Search among 15 films with (11-20) faces for a surface energy of 0.366 J/m², tolerance 0.070 J/m². Method: SevenNet-0 in SevenNet 0.13.0, one candidate per run.

Earlier runs already give the mean nearest-neighbour distance for all candidates. See the table.

```
candidate        crystal structure    film  mean nearest-neighbour distance (Å)
Al2GaNi2(11-20)               P3m1   8.0 Å                               2.4167
NbVCN(11-20)                  P3m1   7.2 Å                               2.0042
ZrHf(11-20)                WC type  16.1 Å                               3.0433
TiB2(11-20)                 P6/mmm   7.5 Å                               1.9371
HgSnCO(11-20)                  R3m  10.9 Å                               2.0881
MnCoGe(11-20)             P6_3/mmc   6.1 Å                               2.4344
ZrTiN2(11-20)                P-6m2   6.1 Å                               2.0899
BaSi2(11-20)                P6/mmm   6.2 Å                               2.7529
Bi(11-20)                     R-3m   9.2 Å                               3.0747
Al3Ni(11-20)                  R-3m   8.4 Å                               2.4880
TaVN2(11-20)                 P-6m2   5.7 Å                               1.9718
NaBiO3(11-20)                  R-3   8.4 Å                               2.1466
NaInF4(11-20)                 R-3m   7.8 Å                               2.1306
Al2CuAg(11-20)                 R3m   8.6 Å                               2.5707
Mg3N2(11-20)                  R-3c   5.4 Å                               2.0446
```

Earlier results on films with (11-20) faces are used here. In that group, the surface energy is mostly lower where the mean nearest-neighbour distance is larger. Start: Al2CuAg(11-20), with a surface energy of 0.903 J/m². Too high, so we look for a larger mean nearest-neighbour distance. BaSi2(11-20) has 2.7529 Å. It gives 0.368 J/m². This is the crystal that was looked for. The search ends after two runs.